**Screening films with (11-20) faces for a wanted electron affinity**

This search covers 12 films with (11-20) faces and looks for an electron affinity of 4.2 eV within 0.1 eV, using RPBE as implemented in GPAW for one candidate after another. The crystal structures were relaxed beforehand with PBE, not with the method used for these values.

The table below lists the band gap of each candidate, taken from earlier calculations.

```
candidate        crystal structure                    film  band gap (eV)
LaLuO3(11-20)                    –  8 Å, La at the surface            2.6
GaAlN2(11-20)                 P3m1                   7.9 Å            2.1
Zn2SeS(11-20)                 P3m1                   3.9 Å            3.0
SiSnC2(11-20)               P6_3mc                   6.7 Å            0.6
GaInN2(11-20)                    –  7 Å, Ga at the surface            0.8
SiGeSn2(11-20)                 R3m         8.7 Å, H-capped            1.0
LaLu2YO6(11-20)                  –   8 Å, Y at the surface            2.5
HgCdSe2(11-20)                P3m1                   8.8 Å            1.2
Ge(11-20)                 P6_3/mmc         8.1 Å, H-capped            1.5
InN(11-20)                       –  7 Å, In at the surface            0.6
Si2GeC(11-20)                 P3m1                   7.0 Å            0.3
MgCd2Te3(11-20)               P3m1                   4.7 Å            2.5
```

For films with (11-20) faces, earlier results show an electron affinity that is mostly smaller where the band gap is larger. We let this guide which candidate to try.

We begin with LaLuO3(11-20) and obtain 1.3 eV. The result is below the target. We move to a smaller band gap and pick Si2GeC(11-20) (0.3 eV), which gives 4.2 eV. That is within the tolerance, so this is the crystal we were looking for.